## Tuning the transverse strain of Na3HF2 (C2/m) by strain along [100] under uniaxial stress

Using GPAW with PBE, we searched for the strain along [100] under uniaxial stress that brought the transverse strain of Na3HF2 (C2/m) to -0.328 %, within a tolerance of 0.030 %. Only the settings -1.6, -0.8, +0.8 and +1.6 % were available for the calculations.

The search began at -0.8 %, which gave 0.171 %. The next step followed from the fact that a crystal that is stretched in one direction usually shrinks across it. Given that the value so far was too high, +1.6 % was evaluated and produced -0.338 %. This met the target of -0.328 % within the tolerance, completing the search after two runs. From interpolation between the runs, the exact target of -0.328 % was estimated at about +1.553 %.